Searching films with (11-20) faces that contain sulfur for a crystal with a chosen ionisation energy

Which of 13 films with (11-20) faces that contain sulfur has an ionisation energy of 5.67 eV, within 0.05 eV? To find out, the ionisation energy is calculated with LDA in CP2K 2026.2, one candidate at a time.

Earlier calculations already provide the band gap of each candidate, listed in the table below.

```
candidate	crystal structure	film	band gap (eV)
Pb2SeS(11-20)	R3m	8.4 Å	1.00
Zn7Al7Sb2P5S7(11-20)	–	13 Å, Sb at the surface	1.53
Cd2SeS(11-20)	P3m1	8.4 Å	1.67
CdPbSeS(11-20)	R3m	6.0 Å	1.23
Zn7Al7As2P5S7(11-20)	–	13 Å, As at the surface	1.71
Al2CS(11-20)	R3m	6.9 Å	1.06
AlTlSeS(11-20)	R3m	7.3 Å	0.85
MgZnSeS(11-20)	P3m1	6.1 Å	2.61
Pb3SeS2(11-20)	P-3m1	8.4 Å	1.02
SnPbTeS(11-20)	R3m	8.6 Å	0.76
Zn3Cd2Se2S3(11-20)	R3m	7.9 Å	2.01
GeSnTeS(11-20)	R3m	4.2 Å	0.92
NaBiS2(11-20)	R-3m	6.0 Å	0.32
```

Earlier results for films with (11-20) faces that contain sulfur offer a useful guide: among them, a larger band gap mostly goes with a higher ionisation energy. That pattern shapes the choice of which candidate to try.

The calculation begins with Al2CS(11-20) and returns 4.82 eV.

Since the value is below the target, the search moves to a crystal with a larger band gap, namely Zn3Cd2Se2S3(11-20) (2.01 eV), which gives 6.07 eV.

A straight line through the last two results puts the target at a band gap of about 1.71 eV. Of the crystals left, Zn7Al7As2P5S7(11-20) comes closest with 1.71 eV, and it gives 5.84 eV.

Following a straight line through the last two points leads to a band gap of about 1.49 eV. The best match left is Zn7Al7Sb2P5S7(11-20), with 1.53 eV, and the calculation returns 5.65 eV.

The result sits close enough to the target to settle the matter, and the search ends with this crystal after four runs.